# Screening crystals of space group Pm for a target minimum optical phonon frequency

Which of 10 crystals of space group Pm has a minimum optical phonon frequency of 64.78 cm⁻¹, within 3.00 cm⁻¹? We calculate the minimum optical phonon frequency one candidate at a time with PET-OMat-S in UPET 0.3.1.

Values of the bulk modulus from earlier calculations are available for all candidates and appear in the table that follows.

| candidate | bulk modulus (GPa) |
|---|---|
| Co3PdSi3Ge | 168.0 |
| Co10NiPt5 | 164.5 |
| Fe2Co2BC | 216.3 |
| Ti2VNiSi4 | 146.6 |
| V3Ni4Si | 190.6 |
| SiGeSnN4 | 145.4 |
| AlGa5N6 | 170.5 |
| AlGa2InSb4 | 42.0 |
| HfNi3Si3Ge | 140.0 |
| V3Ga3N8 | 130.0 |

The choice of candidates was guided by earlier results for crystals of space group Pm, in which a higher bulk modulus mostly came with a higher minimum optical phonon frequency.

The search starts with HfNi3Si3Ge, for which the minimum optical phonon frequency is 68.57 cm⁻¹.

This is too high, so a crystal with a lower bulk modulus comes next: V3Ga3N8, whose bulk modulus is 130.0 GPa. It gives 62.84 cm⁻¹.

The search thus ends with this crystal as the one that was sought.